Which of the films that contain aluminium meets a minimum direct gap target

Of 8 films that contain aluminium, which reaches a minimum direct gap of 2.7 eV (tolerance 0.1 eV)? Each candidate is calculated in turn with PBE in VASP 6.6.1. Mean nearest-neighbour distance of each candidate, from earlier calculations:

\begin{tabular}{lrrr}
\hline
candidate & crystal structure & film & mean nearest-neighbour distance (Å) \\
\hline
Al3AsP2(100) & Pmn2\_1 & 9.9 Å & 2.3743 \\
AlInBiSb(11-20) & R3m & 4.6 Å & 2.7353 \\
Al2GaP3(100) & I-4m2 & 3.9 Å & 2.3012 \\
GaAl3N4(11-20) & P3m1 & 4.7 Å & 1.8425 \\
Al4GaSb2As3(11-20) & R3m & 6.3 Å & 2.5148 \\
Al2O3(001) & C2/m & 11.0 Å & 1.7780 \\
Al3GaSb4(11-20) & R3m & 4.4 Å & 2.6436 \\
GaAlN2(100) & Pca2\_1 & 5.5 Å & 1.8198 \\
\hline
\end{tabular}

Earlier results for films that contain aluminium show that a larger mean nearest-neighbour distance mostly goes with a smaller minimum direct gap. This guides the choice of the next candidate.

Starting with Al3AsP2(100), the minimum direct gap comes out as 1.2 eV. A smaller mean nearest-neighbour distance should raise the result. Candidate Al2O3(001) (1.7780 Å) gives 2.7 eV. That matches the target within tolerance. The search ends with this crystal.